Screening crystals of space group P3m1 that contain carbon for a given Young's modulus

My goal was to find, among 11 crystals of space group P3m1 that contain carbon, one whose Young's modulus comes to 144 GPa within 10 GPa. I ran MACE-MPA-0 calculations in MACE for one candidate at a time. From earlier calculations, the formation energy of each candidate is already known:

```
candidate    formation energy (eV/atom)
Ta2NbVC2                         −0.562
NbInC2                            0.552
SiGePbC                           0.597
HfTa3As2C2                       −0.395
HfW5CN5                          −0.318
HfV2SiC2                         −0.469
NbV2BC2                          −0.451
HfVAlC                           −0.543
Ti3Al2Mo3C4                      −0.511
Ti2TaCN2                         −0.983
Zr5NbC3N3                        −1.270
```

Among crystals of space group P3m1 that contain carbon, a higher formation energy has mostly gone with a lower Young's modulus in earlier results. I let that steer which candidate to try.

The first candidate was SiGePbC. Its Young's modulus is 55 GPa.

As the last result was too low, the search moved to a lower formation energy and took HfW5CN5 (−0.318 eV/atom), giving 449 GPa.

The last two points, on a straight line, suggest a formation energy of about 0.390 eV/atom. Among those left, NbInC2 is nearest with 0.552 eV/atom. It came out at 105 GPa.

After three runs, I have to stop the search without a match. Going by the results so far and the rule I used to pick candidates, the crystal we want should have a formation energy between −0.318 eV/atom and 0.552 eV/atom, but none of the candidates I haven't tried yet falls in that range. The closest I got was NbInC2's, at 105 GPa.